The aim is to find the thickness of a film with (110) faces at which the minimum direct gap of ZnS (zinc blende) reaches 3.437 eV, within 0.020 eV. This is determined by calculations with HSE06@PBE in GPAW. The crystal structures used in these calculations had previously been relaxed with PBE. Runs can be carried out at 3.8, 5.8, 7.7 and 9.6 Å only.

An initial calculation at 5.8 Å yields 3.528 eV. The target has been exceeded. A second point is needed to determine the direction, so a run at 3.8 Å follows, giving 3.942 eV. Since the previous step led away from the target, the setting is moved to the other side, to 7.7 Å, where the result is 3.519 eV. The change was in the correct direction but insufficient. Continuing to 9.6 Å gives 3.443 eV. The deviation from 3.437 eV is within the tolerance. The search is therefore complete after four runs.